Screening crystals of space group P4/mmm that contain silver by density

Using PET-OMAD-S in UPET, I calculate the density of one candidate at a time until one of 10 crystals of space group P4/mmm that contain silver reaches 6.49 g/cm³, within 0.10 g/cm³. For every candidate I already know the mean atomic mass, as the following table shows.

```
candidate,mean atomic mass (u)
LiAgCl2,46.4
NaAgCl2,50.4
NaAgBr2,72.7
LiLaAg2,90.4
KAg,73.5
KAgCl2,54.5
Al5Ag3,57.3
RbAgCl2,66.1
Sc2GaAg,66.9
Cu2AgAu,108.0
```

Earlier results on crystals of space group P4/mmm that contain silver link a higher mean atomic mass to a higher density in most cases, and I rely on that when picking candidates. For Sc2GaAg, the first crystal I calculate, the result is 5.89 g/cm³. To bring the value up, I go to a crystal with a higher mean atomic mass: NaAgBr2 (72.7 u). It gives 5.02 g/cm³. The result for NaAgBr2 moved away from the target, against the rule of thumb, so the mean atomic mass is not all that counts. I carry on with the search. Since the value is too low, I choose a crystal with a higher mean atomic mass, namely KAg at 73.5 u. Its result is 3.84 g/cm³. With KAg the value moved the wrong way, which shows that the mean atomic mass is not the only thing that matters. The search goes on. Since the value is too low, I choose a crystal with a higher mean atomic mass, namely LiLaAg2 at 90.4 u. Its result is 6.55 g/cm³. With this crystal I have found the one with 6.49 g/cm³, after four runs in all.